Among 10 crystals that contain fluorine, which one reaches a maximum zone-centre phonon frequency without LO shift of 339 cm⁻¹ within 5 cm⁻¹? CHGNet 0.3.0+D3(BJ) calculations in the chgnet package test one candidate at a time.

From earlier calculations, the candidates have the following values of mean nearest-neighbour distance:

| candidate | structure | mean nearest-neighbour distance (Å) |
|---|---|---|
| KMnTlF4 | I4mm | 2.260 |
| CrF2 | P2_1/c | 2.025 |
| YF3 | ReO3 type | 2.194 |
| CsPbF3 | cubic perovskite | 2.633 |
| RbKMnF4 | I4mm | 2.283 |
| KNiF3 | cubic perovskite | 2.181 |
| InF3 | ReO3 type | 2.085 |
| ScF3 | ReO3 type | 2.026 |
| KNaMnF4 | I4mm | 2.172 |
| CsKMnF4 | I4mm | 2.333 |

Earlier results for crystals that contain fluorine show that those with a larger mean nearest-neighbour distance mostly have a lower maximum zone-centre phonon frequency without LO shift. This guides the choice among the candidates.

Starting with RbKMnF4, the result is 360 cm⁻¹. Too high, so the search moves to a larger mean nearest-neighbour distance. The choice is CsKMnF4, with 2.333 Å, which gives 342 cm⁻¹. This crystal meets the target of 339 cm⁻¹ within the tolerance and is the one that was looked for.